We wanted to find the biaxial strain in the (001) plane at which ScN (rock salt) had a density of 4.542 g/cm³, give or take 0.010 g/cm³. For that we ran PBEsol in Quantum ESPRESSO 7.5. Only the settings -3, -2, -1 and 0 % are admissible for the calculations.

Our first try was at −1 %, which came out at 4.466 g/cm³. Since stretching a crystal usually lowers its density, and our value was too low, we went to −3 % next. It came out at 4.604 g/cm³. A straight line through the last two runs reached the target at about −2.1 %. The nearest setting available was −2 %, and it gave 4.535 g/cm³. That was within the tolerance, so we stopped there.